### Searching sheets that contain antimony for a crystal with a chosen energy above the bulk

Calculations with LDA in CP2K, one candidate at a time, are used to find which of 9 sheets that contain antimony has an energy above the bulk of 0.31 J/m², allowing 0.01 J/m². Previous calculations supply the starting point here, namely the layer spacing of each candidate:

```
candidate         form  layer spacing (Å)
Bi5SbTe9      2 layers             10.079
GeSb2Se4      2 layers             12.647
BiSbS3        3 layers              8.853
Sb2As2Te3Se3  2 layers              5.898
Sb4Se3S3      2 layers              5.717
Sb2Te3        3 layers              9.968
SnSb2Te4      2 layers             13.587
SbP2          2 layers              3.719
BiSbN2F2      2 layers              5.734
```

In earlier calculations on sheets that contain antimony, a larger layer spacing has mostly been accompanied by a lower energy above the bulk, which gives the search a sensible direction. For Sb4Se3S3, the first crystal tried, the result is 0.34 J/m². Since the value is above the target, the search moves to a crystal with a larger layer spacing, namely Sb2As2Te3Se3 (5.898 Å), which gives 0.41 J/m². Against expectation, Sb2As2Te3Se3 takes the value away from the target. The layer spacing alone cannot decide the matter, and the search goes on. Being too high, the result points towards a larger layer spacing, so Sb2Te3 is tried next. Its layer spacing is 9.968 Å, and it yields 0.31 J/m². The result sits close enough to the target to settle the matter, and the search ends with this crystal after three runs.